## Adjustment of biaxial strain in the (001) plane to obtain a given minimum direct gap in Zn3Bi2S2Cl8 (C2/m)

The aim is to find the biaxial strain in the (001) plane for which Zn3Bi2S2Cl8 (C2/m) has a minimum direct gap of 2.88 eV, to within 0.01 eV. Calculations with PBE+D3(BJ), carried out in GPAW 26.7.0, serve this purpose. For this purpose, computations are limited to the values -1.5, -1, -0.5 and 0 %.

A first calculation is carried out at 0 % and returns 2.79 eV. The search began at the edge of the range of settings, where the computed value proved too low. All remaining candidates lie on a single side, and among them -0.5 % is examined next, with a result of 2.82 eV. A linear estimate based on the last two results places the target near -1.50 %. The run is therefore made at -1.5 %, the closest available setting, and yields 2.88 eV. The target is thereby reached within the tolerance, and the search closes after three runs.